I wanted the share of Zn replaced by Mg at which Zn4Cd4Te5Se3 (Pm) has a band gap of 0.932 eV, to within 0.030 eV. To find it, I ran PW91 in GPAW 26.7.0. Structure relaxation was done earlier with r2SCAN, and I kept those structures here. The only settings available for runs are 0, 25, 50, 75 and 100 %.

First run: 0 %, result 0.576 eV. The next run uses 50 % and gives 0.717 eV. I chose it because the first run, made at the extreme setting, gave a result that was too low, so only settings on one side were left. Right direction, not far enough yet. Next is 75 %, giving 0.911 eV. This lies within the tolerance, which ends the search after three runs.